Objective: identify which of 12 crystals of space group P3m1 has a maximum atomic spin moment of 0.62 μB, within 0.06 μB. The maximum atomic spin moment is calculated with rVV10 in the unnamed code, one candidate at a time.

Candidate volumes per atom from earlier calculations are tabulated below.

```
candidate,volume per atom (Å³)
VGe2PS5,19.524
VRe3Se2S6,18.905
V3WTe4Se4,23.797
Ti2VSe2S4,20.021
HfCuGe2O5,14.954
V2Sn2TeSeS6,22.794
Ti3VSe2S6,20.015
ReSnSeS3,22.065
Re2TeS3,20.167
In3Co2Au3,21.470
VW3Se2S6,19.115
Re2SeS3,18.945
```

Earlier results for crystals of space group P3m1 show that a larger volume per atom mostly goes with a larger maximum atomic spin moment. This guides the choice among crystals of space group P3m1.

The first candidate is HfCuGe2O5, with a maximum atomic spin moment of 0.08 μB. Since the value falls short of the target, VRe3Se2S6 is chosen next for its larger volume per atom of 18.905 Å³. Result: 0.60 μB. This is the crystal sought, and the search ends.